The question is which of 10 crystals that contain sulfur has a density of states near the Fermi level of 0.487 states/eV per atom, within 0.010 states/eV per atom. The density of states near the Fermi level is calculated with PBEsol in the unnamed code, one candidate at a time.

Earlier calculations give the volume per atom of each candidate, as listed in the table below.

```
candidate	structure	volume per atom (Å³)
NbS	WC type	15.166
HgPbSeS	P4/mmm	24.350
ZnPbSeS	P4/mmm	22.677
SrPdS2O	Cmcm	18.070
GaCuS2	P3m1	18.483
CdAg2PbTeS3	Cm	26.470
Pt2TeSe2S	Cm	20.580
TaInS2	P-6m2	20.230
CaPdS2O	Cmcm	16.917
Li3CrS4	P-43m	25.044
```

Since earlier results for crystals that contain sulfur mostly pair a larger volume per atom with a lower density of states near the Fermi level, the search is steered accordingly.

The calculation for GaCuS2, taken first, yields 0.103 states/eV per atom. The result is too low, which points to a smaller volume per atom. The next candidate is therefore NbS, with a volume per atom of 15.166 Å³, and it gives 0.603 states/eV per atom. A linear estimate from the last two results places the target near a volume per atom of 15.936 Å³. The closest remaining candidate is CaPdS2O (16.917 Å³), which gives 0.487 states/eV per atom. This crystal matches the target, and the search ends here.